The study seeks the share of Hf replaced by Zr at which HfN (rock salt) has a mean nearest-neighbour distance of 2.266 Å, within 0.002 Å. We run PET-OMat-S in UPET to find it. Runs are available at 0, 25, 50, 75 and 100 % and at no other setting.

A first calculation at 75 % gives 2.290 Å.

Too high so far. Lacking a direction from a single run, we calculate at 100 % and obtain 2.298 Å.

The value moves away from the target, so the next run lies on the other side, at 50 %, and yields 2.282 Å.

The last step goes the right way but not far enough, so we continue to 0 %. It gives 2.267 Å.

With this the search reaches 2.266 Å within the tolerance and stops.